## Finding the biaxial strain in the (010) plane for a set effective electron mass in TiGe3O8 (C2/m)

The task is to find the biaxial strain in the (010) plane that brings the effective electron mass of TiGe3O8 (C2/m) to 1.284 mₑ, within 0.007 mₑ. Each run uses r2SCAN in VASP 6.6.1. Only the settings -1, 0, +1 and +2 % are available for this search.

The first run, at 0 %, gives 1.371 mₑ. The result lies above the target. A second run at +2 % shows the direction and gives 1.284 mₑ. With this result inside the tolerance, the search concludes after two runs.